## Finding the right ionisation energy among films that contain arsenic

Looking for an ionisation energy of 6.3 eV within 0.1 eV among 11 films that contain arsenic, calculating one candidate at a time with r2SCAN in the unnamed code. From earlier calculations we already know the mean nearest-neighbour distance for every candidate. Here they are:

| candidate | crystal structure | film | mean nearest-neighbour distance (Å) |
|---|---|---|---|
| FeAsSe(001) | P2_1/c | 10.8 Å | 2.287 |
| AlGa4As5(11-20) | R3m | 8.0 Å | 2.432 |
| AlGa2As3(100) | Imm2 | 4.0 Å | 2.385 |
| KAg2AsO4(100) | I-42m | 14.7 Å | 1.974 |
| InAs(110) | zinc blende | 8.7 Å | 2.624 |
| Mg2As2O7(110) | C2/m | 15.5 Å | 1.742 |
| Al3InSb3As(11-20) | R3m | 17.3 Å | 2.586 |
| Ba2MgAs2(100) | Cmc2_1 | 4.5 Å | 2.798 |
| CsCd4As3(11-20) | R-3m | 6.7 Å | 2.784 |
| Ga2BSbAs2(11-20) | P3m1 | 7.8 Å | 2.269 |
| Mn2As2O7(110) | C2/m | 5.2 Å | 1.756 |

Earlier results for films that contain arsenic show that those with a larger mean nearest-neighbour distance mostly have a lower ionisation energy, which helps pick the next candidate.

1. Run 1 is Ga2BSbAs2(11-20), and the ionisation energy comes out as 5.1 eV.
2. Below target. Next is KAg2AsO4(100), with a smaller mean nearest-neighbour distance (1.974 Å). Result: 5.4 eV.
3. That falls short. Trying a smaller mean nearest-neighbour distance with Mg2As2O7(110) (1.742 Å) gives 8.0 eV.
4. Too high, so we chose Mn2As2O7(110), with a larger mean nearest-neighbour distance of 1.756 Å. It gives 6.4 eV.

That matches 6.3 eV within the tolerance, so this is our crystal.